### Selection of films that contain phosphorus by electron affinity

Starting from 12 films that contain phosphorus, candidates were calculated one by one with LDA in SIESTA to find one with an electron affinity of 3.07 eV, within 0.08 eV. Relaxed structures were taken from prior PBE calculations.

Before the search, the band gap of each candidate was already known from earlier calculations:

```
candidate          crystal structure                    film  band gap (eV)
Al2SbP(010)                       Cm                   8.3 Å          0.985
In5AsP4(11-20)                   R3m                   6.4 Å          0.635
GaP(0001)                       R-3m                   6.4 Å          1.605
Al2GaAsP2(11-20)                P3m1                   5.9 Å          0.383
Ga5SbAs2P2(11-20)                R3m                   6.1 Å          0.339
AlP(11-20)                  wurtzite                   3.9 Å          2.135
Al6SbAs4P(010)                    Cm                  12.3 Å          0.855
CaHfPN(11-20)                    R3m                   3.5 Å          1.845
Mg3PN(100)                      Pnma                   8.9 Å          1.067
Li3PS4(100)                    I-42m                   5.6 Å          2.533
Li2InCuP2(001)                     –  7 Å, Li at the surface          0.630
Li3PSe2S2(100)               P-42_1m                  15.4 Å          1.876
```

For films that contain phosphorus, earlier results indicated that the electron affinity is mostly smaller where the band gap is larger. This was used to pick candidates. The search started from Ga5SbAs2P2(11-20), which gave 4.88 eV. To bring the value down, a larger band gap was needed. Li3PSe2S2(100), with a band gap of 1.876 eV, came next and gave 4.01 eV. The value exceeded the target, so the search moved to a larger band gap, taking Li3PS4(100) (2.533 eV). It gave 3.07 eV. This crystal satisfied the target within the tolerance, and no further candidates were checked.